### Finding the biaxial strain in the (0001) plane at which Al2O3 (R-3c) reaches a target static permittivity

The question here is at which biaxial strain in the (0001) plane the static permittivity of Al2O3 (R-3c) reaches 10.49, within 0.07. Calculations with PBE in Quantum ESPRESSO are used to answer it. Within this work, runs are possible at -3.6, -2.4, -1.2 and 0 % and at no other settings.

At 0 %, the first run yields 11.03. A value that is too high at an end of the range leaves just one direction to go. So the search moves to -2.4 %. This run gives 10.09. According to a linear estimate from the last two runs, the target lies near -1.4 %. The closest available setting, -1.2 %, gives 10.52. Since this result is close enough to the target of 10.49, the search ends.